# The band gap of crystals that contain nitrogen and the choice of a crystal

The question is which of 11 crystals that contain nitrogen has a band gap of 1.56 eV, within 0.10 eV. The band gap is calculated with GLLB-SC in GPAW, one candidate at a time. Structural relaxation had been carried out separately, with PBEsol. Already known for each candidate is the mean atomic mass, listed as follows.

```
candidate        mean atomic mass (u)
Si3Ge3N8 (C2)                    29.6
SrZrN2 (R-3m)                    51.7
ScInN2 (P3m1)                    46.9
NaTaN2 (R-3m)                    58.0
Si3Ge3N8 (R3)                    29.6
AlB2N3 (P3m1)                    15.1
YInN2 (P-3m1)                    57.9
Sr2BN2Cl (R-3m)                  41.6
Zn3WN4 (Pmc2_1)                  54.5
Si3N4 (P31c)                     20.0
HfGe5N8 (I-4)                    46.7
```

The choice is guided by earlier results for crystals that contain nitrogen, in which the band gap is mostly smaller where the mean atomic mass is higher.

For ScInN2, the first candidate, the band gap comes out as 2.66 eV. Since the result lies above the target, the next candidate should have a higher mean atomic mass. The choice is Zn3WN4 (54.5 u), giving 1.52 eV. The crystal sought is thus found, its value meeting the target of 1.56 eV within the tolerance.